# Adjustment of share of Te replaced by Se to reach a set lattice parameter a for PbTe (rock salt)

The aim was to find the share of Te replaced by Se at which the lattice parameter a of PbTe (rock salt) reached 6.4855 Å, within 0.0200 Å. This was determined by calculations with CHGNet 0.3.0 in the chgnet package. Only the settings 0, 25, 50, 75 and 100 % were open to calculation.

The first run, at 75 %, gave 6.3007 Å. Because the value was too low and the direction of change was not yet known, 25 % was tried next, with a result of 6.4944 Å. With this value inside the tolerance, the search was complete after two runs.